# The band gap across crystals that contain zinc and how to hit a target

To find which of 11 crystals that contain zinc has a band gap of 0.939 eV within 0.070 eV, we run PBEsol calculations in Quantum ESPRESSO 7.5, one candidate at a time. From earlier calculations, we have the following values of mean nearest-neighbour distance for the candidates.

| candidate | mean nearest-neighbour distance (Å) |
|---|---|
| ScZn2Se3F (P-6m2) | 2.48 |
| Zn3Si2GeN6 (C2/m) | 1.99 |
| ZnCdSeS (Pmm2) | 2.42 |
| Ti4ZnAu (C2/m) | 2.75 |
| Zn3CdHg4Te8 (Cm) | 2.73 |
| Ca2ZnN2 (I4/mmm) | 2.04 |
| MgZn3Te4 (Amm2) | 2.65 |
| MgZnO2 (Pmc2_1) | 1.97 |
| Zn4CuAs3 (P-6m2) | 2.58 |
| Li6ZnCd (R-3m) | 2.75 |
| MgZn2Se2S (I-4m2) | 2.41 |

Among crystals that contain zinc, earlier results indicate that the mean nearest-neighbour distance and the band gap tend to move in opposite directions. This is used to guide the choice.

We begin with Zn3Si2GeN6, whose band gap comes out as 1.551 eV.

That is too high, so we turn to a crystal with a larger mean nearest-neighbour distance: MgZn2Se2S, whose mean nearest-neighbour distance is 2.41 Å. It gives 1.832 eV.

Contrary to expectation, MgZn2Se2S takes us further from the target. The mean nearest-neighbour distance is evidently not the whole story, and the search continues. With the result above the target, we try Ti4ZnAu, whose mean nearest-neighbour distance of 2.75 Å is larger. Its result is 0.000 eV.

The last two results, joined by a straight line, suggest a mean nearest-neighbour distance of about 2.58 Å. The closest remaining match is Zn4CuAs3, with 2.58 Å, giving 0.000 eV.

With the result below the target, we try ZnCdSeS, whose mean nearest-neighbour distance of 2.42 Å is smaller. Its result is 0.886 eV.

This crystal fits the target of 0.939 eV, which ends the search.